To find the share of Os replaced by Fe that gives In3Os (P4_2/mnm) a median optical transition energy of 2.4 eV (within 0.1 eV), I ran a series of PBEsol calculations in GPAW 26.7.0. Only the following settings can be run: 0, 25, 50 and 100 %.

Starting at 50 %, the calculation gives 2.2 eV.

That is too low, and from one run alone it is not clear which way to go, so a second run is made at 100 %. It gives 2.0 eV.

A straight line through the last two runs reaches the target at about 0 %. The nearest available setting is 0 %, which gives 2.8 eV.

The results at 0 % and 50 % bracket the target. A run at 25 %, in between, gives 2.5 eV.

That counts as a match for the target, and the search is finished after four runs.